Calculations with PBEsol in the unnamed code are used to find the shear strain between [001] and [100] at which Ta2O5 (Cmmm) has a minimum direct gap of 2.690 eV. A deviation of up to 0.007 eV is accepted. The search is limited to the settings 0, +1.8, +3.6 and +5.4 %, since runs are possible there and nowhere else.

Starting at +5.4 %, the calculation gives 2.635 eV.

The result of the first run, taken at an end of the available settings, is too low. This leaves the settings on one side only. With +1.8 %, the calculation gives 2.740 eV.

A straight line through the last two points crosses the target at about +3.5 %. Of the available settings, +3.6 % is nearest. It gives 2.690 eV.

That meets the target within the tolerance, so the search finishes with three runs.